The task is to find the pressure at which Cd2Ag4GeSnS8 (Pm) has a lattice parameter a of 6.55 Å, allowing a deviation of 0.01 Å. To do so, we perform calculations with PBEsol in VASP 6.6.1. The calculations can be carried out only at the following settings: 0, 1.5, 3 and 4.5 GPa.

At 0 GPa, the calculated value is 6.64 Å. Our result is too high, and we use what is known to decide the next step. As pressure usually shortens the lattice parameters, the appropriate setting is 1.5 GPa. With it we obtain 6.61 Å.

A straight line through the last two results reaches the target at about 4.5 GPa. The nearest available setting is 4.5 GPa, which gives 6.55 Å. With this result the target is met within the tolerance. In total the search required three runs.